### Search over pressure for a target lattice parameter c of AlB5N6 (Amm2)

This search looked for the pressure that brought the lattice parameter c of AlB5N6 (Amm2) to 13.747 Å, within 0.003 Å, using rev-vdW-DF2 calculations in VASP 6.6.1. Runs were possible only at 0, 1.5, 3, 4.5 and 6 GPa.

The starting point was 0 GPa, where the value came out as 13.764 Å. The value so far was too high. Since pressure usually shortens the lattice parameters, the next run used 1.5 GPa, which gave 13.746 Å. That value was close enough to 13.747 Å, and the search stopped there, having taken two runs. Between the runs, interpolation gave about 1.42 GPa as the setting for exactly 13.747 Å.